The pressure at which CrPC (R-3m) reaches a given volume per atom

The runs below search for the pressure that gives CrPC (R-3m) a volume per atom of 10.647 Å³, allowing 0.020 Å³ either way. They were done with rev-vdW-DF2 in VASP 6.6.1. Calculations exist at 0, 1, 2 and 3 GPa. Settings in between were not run.

At 3 GPa, the first calculation gives 10.532 Å³.

At this point the value is too low. The search continues on the side given by the fact that pressure lowers the volume per atom, which leads to 1 GPa and a result of 10.747 Å³.

Following a straight line through the two most recent runs, the target would be met at roughly 1.9 GPa. At 2 GPa, the nearest setting, the result is 10.634 Å³.

This meets the target of 10.647 Å³ within the tolerance. The search took three runs in total.